**Maximum zone-centre phonon frequency without LO shift target across crystals that contain sodium**

Which of 10 crystals that contain sodium has a maximum zone-centre phonon frequency without LO shift of 192 cm⁻¹, within 30 cm⁻¹? Candidates are calculated one by one with r2SCAN in the unnamed code. For each candidate, volume per atom is already known from earlier calculations:

| candidate | structure | volume per atom (Å³) |
|---|---|---|
| Na2TaNbO6 | R-3 | 11.8 |
| NaLiTe | P4/nmm | 25.0 |
| NaPN2 | I-42d | 10.7 |
| NaIn | Fd-3m | 24.6 |
| BaNa2SiS4 | I-42m | 24.6 |
| Na2HfZnO4 | C2/m | 11.5 |
| NaMgF3 | cubic perovskite | 11.7 |
| Na2SO4 | Fddd | 12.5 |
| NaZn2Ge2 | I4/mmm | 18.8 |
| NaBiO3 | R3c | 13.2 |

Earlier results on crystals that contain sodium show a trend: where volume per atom is larger, maximum zone-centre phonon frequency without LO shift is mostly lower. Candidates are chosen with this in mind.

First candidate: NaMgF3. Maximum zone-centre phonon frequency without LO shift: 561 cm⁻¹. Result too high. Next candidate NaZn2Ge2, volume per atom 18.8 Å³, larger than before. Result 254 cm⁻¹. This is too high, so a crystal with a larger volume per atom comes next: NaIn, whose volume per atom is 24.6 Å³. It gives 176 cm⁻¹. The result is close enough to 192 cm⁻¹, so this crystal is the one. Search finished.